## Tuning the band gap of MoSe2 (R3m) by number of layers

We search for the number of layers that brings the band gap of MoSe2 (R3m) to 1.679 eV. The tolerance is 0.040 eV. All runs use r2SCAN+rVV10 in VASP 6.6.1. Before these calculations, the structures had been relaxed with PBE+D3(BJ). The runs are limited to 1, 2, 3 and 5 layers.

We start at 3 layers. The result is 1.021 eV. This lies below the target. A second run at 2 layers should show which way to go. It yields 1.213 eV. The last change was in the right direction. It was too small, so 1 layer comes next. It yields 1.658 eV. This result meets the target. The search stops after three runs.